# Determination of the biaxial strain in the (11-20) plane required for a target density in In2BSb3 (P-3m1)

The density of In2BSb3 (P-3m1) was calculated with the unnamed code at the r2SCAN level for several values of the biaxial strain in the (11-20) plane, until a value of 6.908 g/cm³ was reached within 0.020 g/cm³. No runs are possible at settings other than -2, -1, 0, +1 and +2 %.

A value of 6.728 g/cm³ resulted from the initial run at +2 %. The value obtained so far was too low. Since stretching a crystal usually lowers its density, the search moved to 0 %, which gave 6.910 g/cm³.

This result agrees with the target within the tolerance, so that no further runs were required. Exactly 6.908 g/cm³ would be reached at approximately +0.02 %, as estimated by interpolation between the runs.